Among 10 crystals of space group P3m1, the one with a maximum zone-centre phonon frequency without LO shift of 264.50 cm⁻¹, within 20.00 cm⁻¹, was sought. The maximum zone-centre phonon frequency without LO shift was calculated for one candidate at a time with PET-OMat-S in UPET 0.3.1. The bulk modulus of each candidate, as known from earlier calculations, is listed in the following table.

```
candidate	bulk modulus (GPa)
GaBP2	102.0
ZrNb4VN6	249.1
MgZn5Te3Se3	45.0
Cd6Te3Se2S	39.7
Mg8Te3SeS4	43.4
B3SbAsP	121.6
Si3Sn2C	73.8
Al3CuIr	131.6
Al2BiP	52.1
Zn5CdSeS5	62.5
```

In the search, use was made of the tendency, seen in earlier results for crystals of space group P3m1, of a higher bulk modulus to go mostly with a higher maximum zone-centre phonon frequency without LO shift.

1. The first candidate is B3SbAsP, whose maximum zone-centre phonon frequency without LO shift was calculated as 760.54 cm⁻¹.
2. Too high a result led to the choice of a crystal with a lower bulk modulus, namely Cd6Te3Se2S (39.7 GPa), which yielded 257.32 cm⁻¹.

This crystal was therefore identified as the one sought, after two runs.